### Density of TiMoN2 (P3m1) as a function of biaxial strain in the (0001) plane

The biaxial strain in the (0001) plane at which the density of TiMoN2 (P3m1) reaches 7.511 g/cm³, within 0.020 g/cm³, is sought by calculations with PET-OMat-S in UPET. Runs are restricted to -3, -2, -1 and 0 %.

The first run, at 0 %, gives 7.174 g/cm³. Because stretching a crystal usually lowers its density, and the value so far is too low, the search was moved to −1 %. A value of 7.281 g/cm³ was found. From a straight line through the two most recent results, the target is expected near −3.1 %. At −3 %, the closest available setting, 7.508 g/cm³ is obtained. The result is close enough to 7.511 g/cm³, so the search is ended. In total, three runs were made.